### Tuning the density of AlP (zinc blende) by biaxial strain in the (111) plane

I look for the biaxial strain in the (111) plane that gives AlP (zinc blende) a density of 2.378 g/cm³, within 0.005 g/cm³. Method: MACE-MPA-0, run in MACE. The available settings are -1.6, -0.8, 0, +0.8 and +1.6 %, and nothing in between.

At 0 % the result is 2.327 g/cm³. Current result: too low. Because stretching a crystal usually lowers its density, the next setting is −1.6 %. It gives 2.380 g/cm³. This result is within the tolerance, so no further runs are needed. Interpolating between runs, I expect exactly 2.378 g/cm³ at about −1.540 %.